### A target density among crystals with the rock-salt structure that contain tellurium

We have 8 crystals with the rock-salt structure that contain tellurium and want one with a density of 7.949 g/cm³, give or take 0.070 g/cm³. The density is obtained from revPBE calculations in VASP, for one candidate after another.

The candidates and their known mean atomic masses are as follows.

```
candidate,mean atomic mass (u)
PbTe,167.40
HgTe,164.09
BaTe,132.47
InTe,121.21
BiTe,168.29
LaTe,133.25
SnTe,123.16
TiTe,87.73
```

Earlier results for crystals with the rock-salt structure that contain tellurium show that those with a higher mean atomic mass mostly have a higher density. This guides the choice of the next candidate. For the first candidate, LaTe, the calculation gives 6.368 g/cm³. The result lies below the target. We therefore move to PbTe, with a higher mean atomic mass of 167.40 u, and obtain 7.641 g/cm³. That is too low, so next we take a crystal with a higher mean atomic mass: BiTe, whose mean atomic mass is 168.29 u. It gives 7.943 g/cm³. Since the result lies within the tolerance, this is the crystal sought and no further candidates need checking.